PW91 calculations in SIESTA 5.4.2 are used to identify, among 10 crystals of space group R3, a crystal whose formation energy equals -2.37 eV/atom within 0.10 eV/atom. One candidate is calculated at a time.

Earlier calculations provide the mean nearest-neighbour distance of every candidate, and these values are collected below.

```
candidate	mean nearest-neighbour distance (Å)
TiAlBi2O6	2.04
ScAlIn2O6	2.01
Nb3AlPtMo3	2.60
Na2TaNbO6	2.04
In4Ni3Pt	2.64
Li2TaNbO6	1.95
Ga4Ni3Pt	2.45
Al4Ni3Pt	2.45
Ta3Nb3AlPt	2.66
TaNbAg2O6	2.05
```

In previous results for crystals of space group R3, the mean nearest-neighbour distance and the formation energy tend to rise together, so a larger mean nearest-neighbour distance is taken to indicate a higher formation energy when candidates are selected.

For TiAlBi2O6, chosen as the starting candidate, the formation energy is found to be -2.10 eV/atom.

The value exceeds the target, so a candidate with a smaller mean nearest-neighbour distance is chosen. For Li2TaNbO6 (1.95 Å), -2.76 eV/atom is obtained.

Taking a straight line through the preceding two results, a mean nearest-neighbour distance near 2.00 Å is predicted. Among the remaining crystals, ScAlIn2O6 (2.01 Å) is nearest and yields -2.44 eV/atom.

The target of -2.37 eV/atom is thus met by this crystal, and no further candidates were examined.